**Selection of a crystal by refractive index from crystals that contain calcium**

The aim is to find, among 13 crystals that contain calcium, one with a refractive index of 2.27, within 0.03. Candidates are calculated one after the other with r2SCAN in the unnamed code.

Previous calculations provide the following band gap for the candidates.

```
candidate                  band gap (eV)
CaMg2ZnCd2O6 (Cm)                    1.8
CaMg2ZnCd2Se6 (Cm)                   2.0
CaSe (rock salt)                     2.5
Ca3PbF8 (Pm-3m)                      5.5
SrCa3Nb2O9 (P-3m1)                   3.5
CaTiO3 (cubic perovskite)            2.3
CaMgSi2P4 (I-4)                      1.6
CaHfF6 (Fm-3m)                       8.3
Ba2Sr2CaO5 (Cm)                      2.9
BaSr3CaO5 (Cm)                       3.1
CaC2 (C2/m)                          2.6
CaClF (P6_3/mmc)                     6.2
CaO (rock salt)                      4.2
```

Previous results on crystals that contain calcium indicate that the refractive index is mostly lower when the band gap is larger. This trend directs the search.

The first candidate is CaMgSi2P4. Its refractive index comes out as 2.92.

The value is too high. The candidate Ca3PbF8 has a larger band gap, 5.5 eV, and its result is 1.57.

Linear estimate from the last two results: a band gap of about 3.5 eV. The closest remaining candidate is SrCa3Nb2O9, at 3.5 eV. Result: 1.92.

Below target, so the next candidate is CaMg2ZnCd2Se6, with a smaller band gap of 2.0 eV. It gives 2.26.

The crystal meets the criterion, so no further candidate is needed. Total: four runs.